**Protocol: the pressure needed for a target volume per atom of Ge2Sn2TeSe3 (P4/mmm)**

Using VASP 6.6.1 with PBEsol, I determine at which pressure the volume per atom of Ge2Sn2TeSe3 (P4/mmm) is 24.442 Å³, to within 0.040 Å³. The protocol allows runs at 0, 0.5, 1 and 2 GPa and at no other settings.

At 0 GPa, the first calculation yields 25.255 Å³. The last run left the value too high. Given that pressure lowers the volume per atom, the next setting should be 1 GPa. With it I get 24.831 Å³. I estimate the target at about 1.92 GPa with a straight line through the previous two runs. Running at 2 GPa, the nearest setting, I obtain 24.438 Å³. That meets the target of 24.442 Å³ within the tolerance, and the search ends after three runs.